Which of 10 crystals of three elements has a density of 4.4 g/cm³, within 0.3 g/cm³? Candidates are calculated one after another with PBEsol in GPAW 26.7.0. The mean atomic mass of each candidate is already known:

```
candidate	mean atomic mass (u)
In3AsN2 (Imm2)	75
ZnCuH3 (cubic perovskite)	26
ScNbC2 (R-3m)	40
NiRhRu2 (P3m1)	91
InAu2Sn (P4/mmm)	157
Ca4SiGe (P4/mmm)	44
Al2AsP (R-3m)	40
Ge3PbTe4 (Pm-3m)	117
Cd2TeSe (R3m)	108
Rb2PtH4 (I4/mmm)	53
```

The choice is guided by earlier results for crystals of three elements: those with a higher mean atomic mass mostly have a higher density. Starting with Ca4SiGe gives 2.4 g/cm³. Since the result falls short of the target, In3AsN2 follows, its mean atomic mass being higher at 75 u. The result is 6.6 g/cm³. Linear estimate: a mean atomic mass near 59 u. The closest remaining candidate is Rb2PtH4, at 53 u, with a result of 4.3 g/cm³. This is the crystal the search was looking for, found after three runs.